For Mg3CdF8 (Cmmm), we need the biaxial strain in the (100) plane at which its maximum zone-centre phonon frequency without LO shift comes to 498 cm⁻¹ within 4 cm⁻¹. We find it with PBEsol runs in VASP. Any run has to use one of -1.5, 0, +1.5 and +3 %.

A first run at +1.5 % returns 489 cm⁻¹. This lies below the target. A second run at −1.5 % sets the direction and gives 541 cm⁻¹. The results at −1.5 % and +1.5 % enclose the target, so 0 % comes next and yields 509 cm⁻¹. No setting reaches the target. 0 % and +1.5 % are neighbours, and 498 cm⁻¹ lies between their results, yet neither falls within the tolerance. The closest is +1.5 %, with 489 cm⁻¹, and a straight line between the two results meets the target at about +0.8 %.